Suppose we need a crystal with an ionisation energy of 6.369 eV, within 0.070 eV, from a set of 17 films that contain selenium. Calculations with HSE03 in VASP are done for one candidate after another. The geometries used here come from an earlier relaxation with PBE.

We begin from the band gap of each candidate, known from earlier calculations and shown in the table below.

```
candidate         crystal structure                    film  band gap (eV)
GePbSe2(110)                 P4/mmm                  14.9 Å            0.8
AlAgSeS(010)                     Cc                  12.5 Å            2.5
Sc2GeTe3Se(010)                Imm2                   8.8 Å            1.0
Be3Se2O(11-20)                    –  11 Å, O at the surface            3.9
TlBiSe2(11-20)                 R-3m                   4.3 Å            2.1
CdHgTeSe(11-20)                   –  9 Å, Te at the surface            1.7
Hg2SeS(11-20)                  P3m1                   8.7 Å            1.4
Be3Se2S(11-20)                    –  11 Å, S at the surface            3.8
Sb4Te3Se3(010)                 C2/m                   8.3 Å            1.5
Sc2GeTe2Se2(100)               Imm2                   5.7 Å            1.1
Cd2SeS(11-20)                     –  8 Å, Se at the surface            2.5
Sn2TeSe(11-20)                 R-3m                   8.8 Å            1.0
HgCdSe2(11-20)                    –  9 Å, Se at the surface            1.6
Pb2SeS(11-20)                  R-3m                   4.3 Å            2.1
Pb3TeSe2(100)                  Immm                   9.6 Å            1.1
BeSe(11-20)                wurtzite                   7.3 Å            3.9
SnPbSe2(11-20)                 R-3m                   8.7 Å            1.2
```

Since earlier results for films that contain selenium show that a larger band gap mostly goes with a higher ionisation energy, this trend serves as a guide in the search.

The search opens with SnPbSe2(11-20), whose ionisation energy is 4.818 eV. Since the result is too low, we move to Be3Se2S(11-20), whose band gap of 3.8 eV is larger. Its result is 6.517 eV. The value lies above the target, so the next candidate should have a smaller band gap. We choose AlAgSeS(010) (2.5 eV) and obtain 6.336 eV. This is the crystal that was sought, so the search ends here.